**A target band gap among crystals of four elements**

Among 10 crystals of four elements, we search for one whose band gap is 3.102 eV within 0.100 eV. The candidates are calculated one by one with PBE, using ABINIT 10.8.3. The mean atomic mass is known beforehand for all candidates and is given in the following table.

| candidate | mean atomic mass (u) |
|---|---|
| AlGaInSb3 (P3m1) | 96 |
| NaTi2BiO6 (C2/m) | 42 |
| Al2GaBP4 (Pm) | 32 |
| GeSnTeS (P4/mmm) | 88 |
| Sr2TiVO6 (P4/mmm) | 37 |
| Mg2Zn2TeSe3 (Cm) | 68 |
| CsLiSO (P3m1) | 47 |
| GeBi2Te2Se2 (I-4m2) | 129 |
| K2TaNbO6 (P4mm) | 45 |
| YGaH2O4 (Pm) | 28 |

In crystals of four elements, as earlier results show, the band gap mostly decreases as the mean atomic mass becomes higher. This served as our guide in the search.

For Sr2TiVO6, the first candidate, the calculated band gap is 0.000 eV. Too low, so we move to a lower mean atomic mass. The candidate YGaH2O4 has 28 u and gives 3.168 eV. Since this crystal meets the target, we stop here.